### Pressure needed to reach a target lattice parameter a in V12AlSn3 (Pmmm)

Using r2SCAN in VASP, we determine at which pressure the lattice parameter a of V12AlSn3 (Pmmm) comes to 4.8486 Å, within 0.0070 Å. The runs were limited to 0, 5, 10 and 20 GPa, and any answer has to be chosen from among these settings.

We begin at 20 GPa, where the calculation gives 4.7660 Å. Because pressure usually shortens the lattice parameters, a result that is too low tells us which side to search on. The next run uses 5 GPa and gives 4.8708 Å. Drawing a straight line through the last two points gives about 8.2 GPa for the target. The nearest setting we can use is 10 GPa. It gives 4.8340 Å. For this case no setting is good enough. The target of 4.8486 Å lies between the results for 5 GPa and 10 GPa, neighbours in the list of settings, and both miss it by more than the tolerance. 10 GPa comes closest, at 4.8340 Å, and a straight line through the two results meets the target at about 8.0 GPa.

The table below lists every run described above, in the order in which it was carried out.

```json
[
  {"pressure (GPa)": 20, "a (Å)": 4.7660},
  {"pressure (GPa)": 5, "a (Å)": 4.8708},
  {"pressure (GPa)": 10, "a (Å)": 4.8340}
]
```